We want a crystal with a minimum direct gap of 2.34 eV, within 0.20 eV, from a list of 12 crystals of three elements. Method: PW91, program: GPAW, one candidate per run. The structures used here were relaxed with r2SCAN first. For guidance, the mean atomic mass of each candidate, already known:

```
candidate         mean atomic mass (u)
AlPO4 (C222_1)                    20.3
ScNbO4 (P-4m2)                    33.6
YNbO4 (P-4m2)                     41.0
PbTiO3 (I4/m)                     60.6
ScAlN2 (Cm)                       25.0
WPb2O5 (C2/m)                     84.8
K2SnF6 (Fm-3m)                    34.5
Si5GeN8 (Pm)                      23.2
In3AsP2 (Imm2)                    80.2
Si14GeSn (P-4m2)                  36.5
Si5Ge6Sn (Pm)                     57.9
ZrGeTe4 (Cmc2_1)                 112.4
```

For crystals of three elements, past results show mean atomic mass and minimum direct gap mostly moving in opposite directions: a higher mean atomic mass, a smaller minimum direct gap. That steers the search.

ScAlN2 goes first and gives 2.65 eV. Since the value exceeds the target, the next candidate is ScNbO4, whose mean atomic mass is higher at 33.6 u. Its result is 2.18 eV. That settles it: this is the crystal we were looking for.